### Reaching a target volume per atom in Ti2ZnPd (P4/mmm) by varying the biaxial strain in the (001) plane

The task is to find the biaxial strain in the (001) plane that brings the volume per atom of Ti2ZnPd (P4/mmm) to 14.92 Å³, within 0.01 Å³. Each run is an AM05 calculation in VASP. Runs are available only at -3, -2, -1 and 0 %.

First run: at 0 %, the result is 15.09 Å³. At this point the value is too high. A known fact helps here: stretching a crystal usually gives it more volume. It points the search toward -2 %. The value for -2 % is 14.97 Å³. By a linear estimate, the target lies at about -2.8 %. The nearest setting available is -3 %, which yields 14.92 Å³. The target was 14.92 Å³. This result lies within the tolerance, so we stop after three runs.